For KAgIBr (R3m), we search for the pressure that gives a minimum direct gap of 2.421 eV within 0.004 eV, calculating each setting with RPBE in VASP. Each crystal structure was first relaxed with PBE, and the calculations started from these geometries. Keep in mind that calculations are available only at 0, 0.5, 1 and 1.5 GPa, so the answer has to be one of these settings.

The calculation at 1 GPa comes out at 2.480 eV.

Since the result lies above the target and a single run shows no trend, we add a run at 1.5 GPa. It gives 2.507 eV.

Fitting a straight line to the last two results suggests −0.09 GPa. Rounding to the nearest available setting, we run 0 GPa and get 2.418 eV.

That is within the tolerance, which ends the search after three runs.